The task is to find a crystal with a density of 4.179 g/cm³, within 0.300 g/cm³, among 13 crystals of space group P4/mmm. Each candidate is calculated separately with PBEsol in Quantum ESPRESSO. The table below lists the mean atomic masses of the candidates, which are already known.

```
candidate   mean atomic mass (u)
RbNaF2                        37
AlNi6Cu                       55
MnNi2Sb                       74
ZrTaPC                        79
SrCaO2                        40
La2ZrNiO6                     52
Li2GaPTe                      48
Ta2PtW                       185
Ti3Co2Cu                      54
Zr2Ta2PC2N                    77
Ca2SO                         32
Na2Li4HgPb                    60
ScVCd2O6                      42
```

Among crystals of space group P4/mmm, a higher mean atomic mass has mostly gone with a higher density in earlier results. The search uses this to choose among the candidates.

We begin with ScVCd2O6, which gives 5.910 g/cm³. Since the value is too high, the next candidate should have a lower mean atomic mass. For Ca2SO (32 u), the result is 2.890 g/cm³. The straight line through the previous two results points to a mean atomic mass of about 36 u. The nearest candidate left is RbNaF2, whose mean atomic mass is 37 u. The result is 3.297 g/cm³. Since the value is too low, the next candidate should have a higher mean atomic mass. For SrCaO2 (40 u), the result is 4.335 g/cm³. This lies within the tolerance. This crystal is the one that was sought.